## Finding the pressure that gives Al4Ni (C2/m) a chosen lattice parameter a

The aim is to set the pressure so that Al4Ni (C2/m) reaches a lattice parameter a of 9.0634 Å, to within 0.0300 Å. Calculations with PET-OMat-S in UPET 0.3.1 are used for this. Only a fixed set of settings is allowed: 0, 5, 10 and 15 GPa.

The first run is at 0 GPa. It gives 9.5384 Å.

The current value is too high. It is known that pressure usually shortens the lattice parameters. This points towards 5 GPa, which gives 9.2823 Å.

A linear estimate from the last two points puts the target near 9.3 GPa. We run at 10 GPa, the closest setting on offer, and get 9.0783 Å.

The target is met, so the search finishes.